Goal: find the pressure at which the volume per atom of ZnO (zinc blende) equals 11.548 Å³ to within 0.020 Å³. Method: PBEsol calculations in Quantum ESPRESSO. Runs can be done at 0, 1.5, 3 and 6 GPa, and at no other setting.

The first run, at 0 GPa, gives 11.780 Å³. The next run uses 1.5 GPa and gives 11.665 Å³. This choice follows from two facts: the value so far is too high, and pressure lowers the volume per atom. A straight line through the last two runs reaches the target at about 3.0 GPa. The nearest available setting is 3 GPa, and it gives 11.554 Å³. This lies within the tolerance around the target, and the search is complete after three runs.